**Searching crystals that contain titanium for a target Debye temperature**

We look for a crystal among 13 crystals that contain titanium with a Debye temperature of 590.8 K. A result within 10.0 K counts. Each candidate is calculated on its own with PET-OMat-S in UPET. For each candidate, the mean nearest-neighbour distance is already known from earlier calculations. The table shows these values.

```
candidate    structure  mean nearest-neighbour distance (Å)
ZrHf2Ti2N5         R3m                                 2.20
TiWGe2            Pmm2                                 2.68
Zr6TiN7           R-3m                                 2.27
TiRu2W          P4/mmm                                 2.65
TiCo2NiSi2      P2_1/c                                 2.33
Ti2CuMo        Heusler                                 2.70
TiTaAlRu          P4mm                                 2.70
Ti2NbPt        Heusler                                 2.76
Hf2TiVN4          Cmmm                                 2.19
YTi2N         P6_3/mmc                                 2.37
TiNi4As2      P4_2/mnm                                 2.39
Ti3Co2Pt2Si         Pm                                 2.41
TiTaO4          Pmn2_1                                 1.97
```

I used a trend from earlier results for crystals that contain titanium. In these, a larger mean nearest-neighbour distance mostly comes with a lower Debye temperature.

For Ti2CuMo, the first candidate, we get 376.9 K. The result is below the target. The next candidate should have a smaller mean nearest-neighbour distance. We choose ZrHf2Ti2N5, at 2.20 Å. It gives 587.1 K. The value is close enough to 590.8 K. This crystal is the answer.